### Dependence of the volume per atom of BAs (zinc blende) on the share of B replaced by In

To determine the share of B replaced by In at which BAs (zinc blende) attains a volume per atom of 23.46 Å³, within 0.70 Å³, a series of PBEsol calculations was carried out in GPAW 26.7.0. Calculations are available only at 0, 25, 50, 75 and 100 %, so the search is confined to these settings.

At 100 %, the initial run yields 28.07 Å³.

With the first run placed at one end of the range of settings and its result too high, the remaining candidates all lay on one side, and the following run, at 50 %, gave 20.01 Å³.

The straight line connecting the two latest results crosses the target at about 71 %, and the nearest available choice, 75 %, gives 23.75 Å³.

This is close enough to the target of 23.46 Å³, and the search ended after three runs.